**Strain along [001] under uniaxial stress and the transverse strain of Fe6PdPt (P4/mmm)**

We search for the strain along [001] under uniaxial stress that brings the transverse strain of Fe6PdPt (P4/mmm) to −0.321 % within 0.070 %, using EAM in LAMMPS 22 Jul 2025. We can run calculations only at -1.5, -0.75, +0.75 and +1.5 %.

Starting at −1.5 %, the result is 0.693 %.

The current result is too high, and a crystal that is stretched in one direction usually shrinks across it. The search therefore tries −0.75 % next and obtains 0.345 %.

The linear estimate from the last two runs puts the target near +0.69 %. We run the closest setting, +0.75 %, and get −0.330 %.

That meets the target of −0.321 % within the tolerance, and the search stops.

The following table collects all runs from this study in the order they were carried out.

<table>
<tr><th>strain (%)</th><th>transverse strain (%)</th></tr>
<tr><td>−1.5</td><td>0.693</td></tr>
<tr><td>−0.75</td><td>0.345</td></tr>
<tr><td>0.75</td><td>−0.330</td></tr>
</table>